Which share of In replaced by Al gives In2CuAuTe4 (I-4) a lattice parameter b of 12.4400 Å, within 0.0300 Å? Runs with PET-OMat-S in UPET settle it. Calculations can be done at 0, 25, 50, 75 and 100 % and at no other setting.

The search starts at 100 %, with a result of 12.2164 Å. Starting at the extreme setting left a value that is too low. Every remaining setting lies on one side. The next run uses 50 % and gives 12.6112 Å. By a straight line through the last two points, the target lies at about 72 %. 75 % is the nearest setting and gives 12.4270 Å. 75 % gives 12.4270 Å. That meets the target, after three runs.